Here we have 16 crystals of space group Pmn2_1. We want one whose band gap is 1.4 eV, give or take 0.1 eV. The runs use HSE06@PBE in GPAW, one candidate at a time. We did not relax the structures again. They had been relaxed with PBEsol before. For each candidate we already know the mean atomic mass:

<table>
<tr><th>candidate</th><th>mean atomic mass (u)</th></tr>
<tr><td>LiBiTeSe</td><td>105.6</td></tr>
<tr><td>MgZn2S3</td><td>41.9</td></tr>
<tr><td>In2SbCl</td><td>96.7</td></tr>
<tr><td>LiGaS2</td><td>35.2</td></tr>
<tr><td>MgZn3S4</td><td>43.6</td></tr>
<tr><td>AlGaSe3</td><td>66.7</td></tr>
<tr><td>Ba2CdHgS4</td><td>89.5</td></tr>
<tr><td>MgCd2S3</td><td>57.6</td></tr>
<tr><td>ZrWO5</td><td>50.7</td></tr>
<tr><td>Al3InN4</td><td>31.5</td></tr>
<tr><td>MgHg2S3</td><td>86.9</td></tr>
<tr><td>In2PBr</td><td>85.1</td></tr>
<tr><td>SiPbO4</td><td>49.9</td></tr>
<tr><td>RuSO</td><td>49.7</td></tr>
<tr><td>InBAsP</td><td>57.9</td></tr>
<tr><td>GaAlP2</td><td>39.7</td></tr>
</table>

Among crystals of space group Pmn2_1, a higher mean atomic mass mostly goes with a smaller band gap. Earlier results show this. It guides our choice.

We begin with LiGaS2 and obtain 2.6 eV. The value is above the target. Next comes AlGaSe3, whose mean atomic mass is higher at 66.7 u. The result is 1.5 eV. It is within the tolerance, so the search ends with this crystal.